For HfTiSi2O8 (I-4m2), which biaxial strain in the (001) plane brings the in-plane stress to -9.4 GPa, within 0.8 GPa? We calculate it with PET-OMat-S, using UPET 0.3.1. Any run has to use one of -2.4, -1.2, +1.2 and +2.4 %. Settings in between are not available.

Run one, at -1.2 %: -4.4 GPa.

We are too high at the moment. We know that more stretching needs more tensile stress. That points to -2.4 %, which gives -9.4 GPa.

The result matches -9.4 GPa within the tolerance, which ends the search after two runs.